Search over biaxial strain in the (001) plane for the wanted mean nearest-neighbour distance of CeFeSi (P4/nmm)

This part of the work searches over biaxial strain in the (001) plane for CeFeSi (P4/nmm) until its mean nearest-neighbour distance matches 2.56 Å to within 0.01 Å, using PBE calculations in VASP 6.6.1. Runs are only possible at -3, -1.5, 0, +1.5 and +3 %.

The first run, at 0 %, gives 2.53 Å. So far the result is too low. Since stretching a crystal usually moves its atoms apart, we moved to +1.5 % next, and that gave 2.54 Å. The linear estimate from the two most recent runs is about +4.5 %, so we went to the nearest available setting, +3 %. That gives 2.56 Å. That is within the tolerance, so the search ends here after three runs.